# Searching crystals of space group R-3 for a target maximum zone-centre phonon frequency without LO shift

We look among 11 crystals of space group R-3 for one with a maximum zone-centre phonon frequency without LO shift of 919.8 cm⁻¹, to within 5.0 cm⁻¹. Each candidate is calculated separately with rigid-ion Morse in LAMMPS.

The table below lists the volume per atom of each candidate, taken from earlier calculations.

| candidate | volume per atom (Å³) |
|---|---|
| MgSnO3 | 11.45 |
| TiZnO3 | 10.36 |
| CaZrO3 | 13.92 |
| CoSnO3 | 11.49 |
| GeSn3O8 | 10.53 |
| MnSnO3 | 12.16 |
| ZnSiO3 | 9.07 |
| ZrZnO3 | 11.72 |
| ZnSnO3 | 11.22 |
| MgGeO3 | 9.93 |
| MgTiO3 | 10.57 |

Among crystals of space group R-3, a larger volume per atom has mostly gone with a lower maximum zone-centre phonon frequency without LO shift in earlier results, and this guides which candidate to try next.

1. Starting with MgGeO3, we obtain 864.4 cm⁻¹.
2. To bring the value up toward the target, we try a smaller volume per atom. ZnSiO3, at 9.07 Å³, gives 922.4 cm⁻¹.

This crystal meets the target of 919.8 cm⁻¹ within the tolerance, so it is the one we were looking for, found after two runs.